The share of Si replaced by C is varied until the lattice parameter c of SiO2 (P6_222) equals 5.02 Å to within 0.05 Å. Each run is a calculation with PBEsol in ABINIT 10.8.3. Runs can be carried out at 0, 33.3, 66.7 and 100 % only.

At 0 %, the starting point, the calculation returns 5.55 Å.

With the first run placed at the limit of the range and its value above the target, the choice of direction is fixed. The workflow proceeds to 66.7 %, for which the result is 4.99 Å.

As this lies within the tolerance, the search terminates here.